Among 11 crystals of space group P3m1 that contain sulfur, a crystal with an elastic constant C33 of 80.48 GPa ± 2.00 GPa is sought. Candidates are calculated one after another using MACE at the MACE-MPA-0 level. Earlier calculations provide the volume per atom for every candidate, as shown below.

```
candidate,volume per atom (Å³)
Mg2ZnS3,22.21
Hg3TeSeS,31.80
MgHg3S4,26.09
Zn5PbSe3S3,24.17
Mg3HgSeS3,25.22
ZnCdHgS3,24.47
Cd3TeSeS,30.96
Zn3TeSeS,24.48
CdZnS2,23.14
GaCuSO,15.50
NaLiS2,19.86
```

The choice of candidates is guided by earlier results for crystals of space group P3m1 that contain sulfur, in which a larger volume per atom mostly goes with a lower elastic constant C33.

Starting with Zn3TeSeS, a value of 102.48 GPa was obtained.

To bring the value down, the search moved to a larger volume per atom: Cd3TeSeS, with 30.96 Å³, gave 69.23 GPa.

Being below the target, the result points to a smaller volume per atom. For MgHg3S4 (volume per atom 26.09 Å³), the calculation gave 77.53 GPa.

As the last result is too low, Mg3HgSeS3, with a smaller volume per atom (25.22 Å³), was calculated next and gave 80.48 GPa.

With this result inside the tolerance, the search among the crystals was concluded after four runs.